For BaZrAl2O6 (P2_1/c), the biaxial strain in the (001) plane is sought at which the mean nearest-neighbour distance equals 1.862 Å, with a tolerance of 0.001 Å. The values are obtained from calculations with r2SCAN in VASP 6.6.1. The set of permitted settings comprises -2.4, -1.2, 0, +1.2 and +2.4 % and nothing beyond these.

The first run, at 0 %, gives 1.869 Å.

It is known that stretching a crystal usually moves its atoms apart. As the value at this stage is too high, the search proceeds to −1.2 %, which gives 1.865 Å.

Drawing a straight line through the two most recent runs gives an estimate of about −2.1 %. Of the available settings, −2.4 % lies nearest, and the run there gives 1.862 Å.

The target is thereby reached within the tolerance, and the search closes after three runs.